I looked for the strain along [0001] under uniaxial stress that gives Ti3V2Ge3 (P6_3/mcm) a mean nearest-neighbour distance of 2.5623 Å, allowing 0.0005 Å either way. The calculations use MACE-MPA-0 in MACE 0.3.16. The available runs cover -1.6, -0.8, 0, +0.8 and +1.6 % and nothing in between.

I start at 0 % and get 2.5650 Å.
With the value too high, I used what is known from physics: stretching a crystal usually moves its atoms apart. That pointed me to -1.6 %, and the run gave 2.5603 Å.
By a linear estimate from the last two runs, the target lies near -0.92 %. I run the closest available setting, -0.8 %, and get 2.5625 Å.
This lies close enough to the target of 2.5623 Å, and I stopped after three runs.